The task: find the pressure at which ZnSnO3 (R32) has a volume per atom of 10.6 Å³, give or take 0.1 Å³. Calculations with PBEsol, run in VASP 6.6.1, will answer it. Keep in mind that runs can only be done at the following settings: 0, 5, 10 and 15 GPa.

At 0 GPa, the first run comes out at 11.4 Å³. So far the value is too high. Since pressure lowers the volume per atom, the next setting should lie on the side this points to, so we try 5 GPa. It gives 11.1 Å³. Next, we draw a straight line through the last two points. It meets the target near 13.3 GPa, so we run at 15 GPa, the closest setting, and get 10.6 Å³. Here the result matches the target of 10.6 Å³ within the tolerance, and the search ends.